The task was to find which of 10 crystals of space group Pmmm that contain boron has a density of 5.9 g/cm³, within 0.1 g/cm³. The density was calculated for one candidate at a time with PBE in GPAW.

Known values of the mean atomic mass for the candidates are tabulated below.

| candidate | mean atomic mass (u) |
|---|---|
| ScNbB4 | 30.2 |
| ZrAlB4 | 26.9 |
| CdGeB4 | 38.0 |
| TaAlB4 | 41.9 |
| ScVB4 | 23.2 |
| ScCrB4 | 23.4 |
| HfTaB4 | 67.1 |
| NbAlB4 | 27.2 |
| ScTaB4 | 44.9 |
| InGeB4 | 38.4 |

The choice was guided by earlier results for crystals of space group Pmmm that contain boron, among which a higher mean atomic mass mostly went with a higher density.

Run one was done for ScTaB4 and gave 7.9 g/cm³.

To bring the value down, a lower mean atomic mass was needed. ScNbB4, at 30.2 u, was calculated and returned 5.3 g/cm³.

A straight-line estimate through the two latest results pointed to a mean atomic mass near 33.6 u. Among the candidates left, CdGeB4 (38.0 u) was closest. Its result was 5.8 g/cm³.

The result met the target of 5.9 g/cm³ within the tolerance, so this was the crystal being sought.